For BaTiO3 (P4mm), the biaxial strain in the (001) plane giving a minimum direct gap of 2.210 eV (within 0.020 eV) is determined by a series of PBEsol runs in VASP. Calculations are available for -2, -1, 0, +1 and +2 % only.

The first calculation, at 0 %, results in 2.167 eV. This is too low, and the direction of the required change is not known from one run, so a second run is made at −2 %. It gives 2.416 eV.

Since the target is bracketed by the runs at −2 % and 0 %, the next run is made at −1 %, between the two. It yields 2.287 eV. No available setting gives a value within the tolerance. The target of 2.210 eV lies between the results for −1 % and 0 %, which are neighbours. Of these, 0 % is closer, at 2.167 eV, and a linear estimate places the target at about −0.4 %.